**Tuning the volume per atom of MnNiSi (P6_3/mmc) by pressure**

The aim is to find the pressure that gives MnNiSi (P6_3/mmc) a volume per atom of 11.0 Å³, to within 0.1 Å³. Runs with MACE-MPA-0 in MACE settle the question. Runs are available only at the following settings: 0, 1.5, 3 and 6 GPa.

The first run, at 0 GPa, gives 11.5 Å³. Going to 1.5 GPa is the natural next step, because the value is too high and pressure lowers the volume per atom. The run at 1.5 GPa gives 11.4 Å³. A straight line through the last two runs reaches the target at about 7.5 GPa. The nearest available setting is 6 GPa, which gives 11.0 Å³. That is within the tolerance, so the search ends here.

Here is the full list of runs, kept in the order in which they were made.

```
pressure (GPa)  volume per atom (Å³)
0                               11.5
1.5                             11.4
6                               11.0
```